The goal is the pressure at which SiC (zinc blende) has an elastic constant C11 of 399.9 GPa, to within 2.0 GPa. Runs use PBE in VASP. The calculations can be run at 0, 2, 4 and 8 GPa and at no other settings.

A first run at 0 GPa yields 383.5 GPa. Since the first run already sat at the end of the range and fell short of the target, only settings on one side are left. Next is 4 GPa: 399.6 GPa. This is within the tolerance, so the search ends.